**A beginner's guide to choosing among crystals that contain oxygen by density**

The task is to pick, from 10 crystals that contain oxygen, the one whose density is 5.98 g/cm³ within 0.20 g/cm³. We work through the candidates one by one, using r2SCAN+D3(BJ) in the unnamed code.

We already have the mean atomic mass for all the candidates, as listed here.

```
candidate  structure  mean atomic mass (u)
Zr3WO8         P-4m2                  48.8
GaInO3           R-3                  46.5
NbAlO4          Pbcn                  30.6
H4C4NO          C2/c                   8.2
SrO         P6_3/mmc                  51.8
MgAl2O4       spinel                  20.3
ZrO2        P4_2/nmc                  41.1
Sc6In2O        Fm-3m                  57.3
TiO2        P4_2/mnm                  26.6
AuO           P2_1/c                 106.5
```

Earlier results for crystals that contain oxygen show that those with a higher mean atomic mass mostly have a higher density. We can use this to guide our choice.

1. We start with Zr3WO8. The calculation gives 7.51 g/cm³.
2. Too high. The next candidate should have a lower mean atomic mass, so we take NbAlO4, at 30.6 u, and get 5.11 g/cm³.
3. A linear estimate from the last two results suggests a mean atomic mass of about 37.2 u. Among the crystals still left, ZrO2 is nearest, at 41.1 u. Its result is 6.09 g/cm³.

We are now close enough to the target of 5.98 g/cm³, and this crystal is the one we wanted.